### Crystals of four elements with a given c-axis lattice thermal conductivity at 300 K

The search seeks, among 12 crystals of four elements, one with a c-axis lattice thermal conductivity at 300 K of 7.27 W/(m K) to within 1.00 W/(m K), calculating each candidate in turn with PET-OMat-S+D3(BJ) in UPET.

Earlier calculations give the following transverse speeds of sound for the candidates.

| candidate | structure | transverse speed of sound (km/s) |
|---|---|---|
| Cu2HgGeTe4 | I-42m | 1.6 |
| TlAgHg2Te4 | I-42m | 1.3 |
| AlAgHg2Te4 | I-42m | 1.4 |
| Al2BAsP2 | I-4m2 | 4.1 |
| Al2GaAsP2 | I-4m2 | 3.6 |
| Al2InAsP2 | I-4m2 | 3.2 |
| GaInBP3 | P3m1 | 2.6 |
| Zn2HgTe2Se | I-4m2 | 1.7 |
| ZnAgPS4 | I-4 | 2.0 |
| Al4Sb2AsP | I-42m | 3.0 |
| Al2GaP2N | I-4m2 | 4.2 |
| LiGeBS4 | I-4 | 2.9 |

Among crystals of four elements, a higher transverse speed of sound has mostly gone with a higher c-axis lattice thermal conductivity at 300 K in earlier results. The choice of candidates follows this rule.

Starting with TlAgHg2Te4, the result is 0.76 W/(m K). Too low, so the search turns to a higher transverse speed of sound, choosing ZnAgPS4 (2.0 km/s), which gives 1.91 W/(m K). To raise the result, GaInBP3, with a higher transverse speed of sound of 2.6 km/s, is calculated next: 7.60 W/(m K). The search ends here, as this crystal fulfils the requirement.